Calculations with PW91 in Quantum ESPRESSO 7.5 are used to determine the biaxial strain in the (100) plane at which the minimum direct gap of InAu7O4 (C2/m) comes to 0.640 eV, within a tolerance of 0.005 eV. Before these calculations, the crystal structures had been relaxed with a different method, namely PBE. Runs can be made at 0, +1, +2 and +3 %, but not at values in between or beyond these.

The first run, at 0 %, gives 0.557 eV. With the first setting at the end of the range giving a value that is too low, there is only one direction left in which to look. The search therefore continues with +2 %, which yields 0.637 eV. That is within the tolerance around the target of 0.640 eV, which brings the search to an end.